# Pressure and the effective hole mass of HgI (I4/mmm)

Using HSE06+D3 in VASP 6.6.1, I searched for the pressure at which HgI (I4/mmm) has an effective hole mass of 0.570 mₑ, within 0.010 mₑ. I can only run the calculation at the following settings: 0, 0.5, 1 and 2 GPa.

At 1 GPa, the first run gives 0.490 mₑ.

The value is too low. With a single run the direction is not yet clear, so I tried 2 GPa next, which gives 0.406 mₑ.

Taking the last two runs and joining them by a straight line gives about 0.05 GPa for the target. Running 0 GPa, the closest available, gives 0.664 mₑ.

A straight line through the two latest runs points to about 0.73 GPa. The nearest available setting is 0.5 GPa, where I obtained 0.569 mₑ.

This is within the tolerance, so I ended the search here.